The aim is a volume per atom of 11.80 Å³ for Al3Ga3In2N8 (Pm), within 0.03 Å³, and the setting to vary is the biaxial strain in the (001) plane. Each run is a PBEsol calculation in VASP 6.6.1. Runs are possible at -3, -2, -1 and 0 %, and at no other settings.

To start, I take 0 % and get 12.00 Å³. Since the value is too high and stretching a crystal usually gives it more volume, I shift to -2 %. The result there is 11.65 Å³. A straight line through the last two runs reaches the target at about -1.1 %. The nearest setting available is -1 %, which gives 11.82 Å³. This is near enough to 11.80 Å³, and the search is finished.